## Selecting from crystals that contain hafnium by bulk modulus

Among 13 crystals that contain hafnium, we seek one with a bulk modulus of 130 GPa ± 5 GPa, computing candidates in turn with PET-OMAD-S using UPET.

Earlier calculations give the volume per atom of each candidate:

```
candidate      structure  volume per atom (Å³)
Hf4TiTaNb2Si8       Cmmm                  16.2
HfTi2N3             Immm                  10.1
Hf2Ge2SeS           P4mm                  17.6
HfTi5CN5            P3m1                   9.8
HfAs           rock salt                  19.2
HfSi5C6               R3                  11.1
Ba2HfTiO6          Fm-3m                  13.4
HfGeN2            P4/mmm                  11.5
Sr3Hf3Al16          C2/m                  20.1
HfTa2C3           P2_1/m                  11.3
Hf4SiGe3S4         I-42m                  16.7
Hf5NbAl2C4          P3m1                  14.7
HfSe             WC type                  18.8
```

Among crystals that contain hafnium, a larger volume per atom has mostly gone with a lower bulk modulus in earlier results, and this guides the search. We start with Hf5NbAl2C4, whose bulk modulus comes out as 152 GPa. To lower the result, the next candidate has a larger volume per atom: Hf4SiGe3S4 at 16.7 Å³, yielding 132 GPa. This crystal fulfils the requirement, and the search is complete after two runs.